### Worked example: tuning the lattice parameter b of SiC (Pnnm) through the pressure

Suppose we need SiC (Pnnm) with a lattice parameter b of 5.47 Å, within 0.01 Å. Which pressure achieves this? Calculations with PBE+D3(BJ) in CP2K 2026.2 will tell. Calculations are available only at the following settings: 0, 4, 8, 12 and 16 GPa.

A first calculation at 0 GPa returns 5.53 Å. Physics tells us that pressure usually shortens the lattice parameters. With the current value too high, the search moves to 4 GPa, which gives 5.50 Å.

A straight line through the last two runs reaches the target at about 8.0 GPa. The nearest available setting is 8 GPa, which gives 5.47 Å. Since this result is within the tolerance of the target, no further run is needed.